At what strain along [100] under uniaxial stress does the volume per atom of HfPt3Si4 (Pm) reach 16.05 Å³, to within 0.01 Å³? Calculations with PET-MAD-S 1.6 in UPET answer the question. Only certain settings are open to the calculations here, namely 0, +0.8, +1.6 and +2.4 %.

We begin at +2.4 %, which yields 16.13 Å³.

Because stretching a crystal usually gives it more volume, a value that is too high points towards +0.8 %. Running that setting yields 16.05 Å³.

This falls within the tolerance of the target, and the search ends after two runs.